We sought the share of Te replaced by Se at which the lattice parameter a of TaNbTe8 (P422) reaches 5.9054 Å, within 0.0300 Å, using PBEsol calculations in Quantum ESPRESSO. Within this study, runs can be made at 0, 37.5, 50, 87.5 and 100 % and at no other setting.

The first run, at 87.5 %, gives 5.9711 Å. To establish a direction after this too-high value, we calculated at 50 %, obtaining 6.2165 Å. At 100 %, the setting closest to the linear estimate of 98 %, the result is 5.8850 Å. No further settings were tried, as this value falls within the tolerance. The search thus required three runs.

All calculations from this search appear in the following table, in the order in which they were run.

```
share replaced (%)	a (Å)
87.5	5.9711
50	6.2165
100	5.8850
```